Screening crystals that contain gallium for a target shear modulus

Target: a shear modulus of 38.30 GPa, within 2.00 GPa, among 11 crystals that contain gallium. Each candidate is calculated separately with SevenNet-l3i5 in SevenNet 0.13.0. We already have the mean nearest-neighbour distance for all candidates from earlier calculations:

<table>
<tr><th>candidate</th><th>structure</th><th>mean nearest-neighbour distance (Å)</th></tr>
<tr><td>Ga2CuAgTe2S2</td><td>C2</td><td>2.451</td></tr>
<tr><td>YAlGa4N6</td><td>Cm</td><td>1.956</td></tr>
<tr><td>Ga3In2Sb5</td><td>R3m</td><td>2.734</td></tr>
<tr><td>Ga4SbAsP2</td><td>I-4</td><td>2.442</td></tr>
<tr><td>Ga2In3As5</td><td>C2</td><td>2.553</td></tr>
<tr><td>Na2LiGa3Se3S3</td><td>P31c</td><td>2.615</td></tr>
<tr><td>BaAl2Ga2</td><td>C2/m</td><td>2.842</td></tr>
<tr><td>ScTiGa2O6</td><td>R3</td><td>1.968</td></tr>
<tr><td>Ga4Sb2AsP</td><td>Pm</td><td>2.479</td></tr>
<tr><td>GaBiO3</td><td>C2/m</td><td>2.051</td></tr>
<tr><td>AlGa2P2N</td><td>Imm2</td><td>2.170</td></tr>
</table>

Guide for the choice: in earlier results for crystals that contain gallium, those with a larger mean nearest-neighbour distance mostly have a lower shear modulus.

Candidate 1 is Ga3In2Sb5, with a shear modulus of 14.97 GPa.

Too low. Going to a smaller mean nearest-neighbour distance, I picked Ga4SbAsP2 (2.442 Å), which gives 32.97 GPa.

That's too low, so next is a crystal with a smaller mean nearest-neighbour distance: AlGa2P2N, at 2.170 Å. It gives 39.15 GPa.

That is the one. Finished after three runs.